To establish the strain along [110] under uniaxial stress that gives Rb3K3Au2O2 (P-4m2) a volume per atom of 33.039 Å³ (tolerance 0.040 Å³), a series of PBE calculations was performed with VASP 6.6.1. Runs are available at -2.4, -1.2, 0, +1.2 and +2.4 % and at no other settings.

The first calculation, at 0 %, gave 32.831 Å³. The value obtained so far was too low. Since stretching a crystal usually gives it more volume, the next run used +2.4 %, which gave 33.203 Å³. The last two results, joined by a straight line, point to about +1.3 %. A calculation at the nearest available setting, +1.2 %, gave 33.015 Å³. The result is within the tolerance, and no further runs were needed. In total the search took three runs.

The runs set out above are listed again below, in the order in which they were completed.

```
strain (%)  volume per atom (Å³)
0                         32.831
2.4                       33.203
1.2                       33.015
```